Which of 9 films with (010) faces has a density of states near the Fermi level of 0.582 states/eV per atom, within 0.030 states/eV per atom? The density of states near the Fermi level is calculated with PBEsol in Quantum ESPRESSO 7.5, one candidate at a time. The mean nearest-neighbour distance of every candidate has been calculated before. These values appear in the table.

```
candidate        crystal structure                     film  mean nearest-neighbour distance (Å)
ZrTiSi2(010)                Pmc2_1                    5.1 Å                                2.505
Zr2GaSb(010)                  Amm2                    7.7 Å                                2.778
PdPtSi2(010)                Pmc2_1                   12.0 Å                                2.397
Pt2SiGe(010)                P2_1/m                    3.7 Å                                2.438
CoNi2IrSi4(010)                  –  12 Å, Ir at the surface                                2.268
TiIrO4(010)                 P2_1/c                    6.9 Å                                1.875
Nb2CrCN2(010)                 Imm2                    8.6 Å                                2.047
TiSi(010)                     Cmmm                   16.4 Å                                2.623
HfTiGe2(010)                  Amm2                    3.8 Å                                2.657
```

Among films with (010) faces, those with a larger mean nearest-neighbour distance mostly have a higher density of states near the Fermi level. We use this trend to choose the next candidate.

PdPtSi2(010) is calculated first and gives 0.482 states/eV per atom.

Since the result is too low, the next choice is ZrTiSi2(010), with a larger mean nearest-neighbour distance of 2.505 Å. The calculation gives 1.178 states/eV per atom.

A straight line through the two latest results hits the target at a mean nearest-neighbour distance of roughly 2.413 Å. The best match left is Pt2SiGe(010) with 2.438 Å. Its value is 0.587 states/eV per atom.

Its result meets the target of 0.582 states/eV per atom. This crystal is the answer.